We ask at which thickness of a film with (001) faces the density of states near the Fermi level of TiSi2 (Cmcm) reaches 0.696 states/eV per atom, within 0.020 states/eV per atom. We answer this with PBE calculations in SIESTA. Structural relaxation preceded these calculations and used PBEsol. Calculations are available only at 3.6, 5.3, 7.1 and 8.9 Å.

We begin with 7.1 Å, which gives 0.451 states/eV per atom. This is below the target. We probe a second setting, 8.9 Å, to find the trend. The result is 0.342 states/eV per atom. The change moved away from the target. The next run is on the opposite side, at 5.3 Å. This yields 0.498 states/eV per atom. The previous step helped but did not reach the target. We extend to 3.6 Å, which gives 0.691 states/eV per atom. The search is complete after four runs, as this result lies within the tolerance.

The following table records each run in the sequence in which it was carried out.

```
thickness (Å),DOS within 0.2 eV of the Fermi level (states/eV per atom)
7.1,0.451
8.9,0.342
5.3,0.498
3.6,0.691
```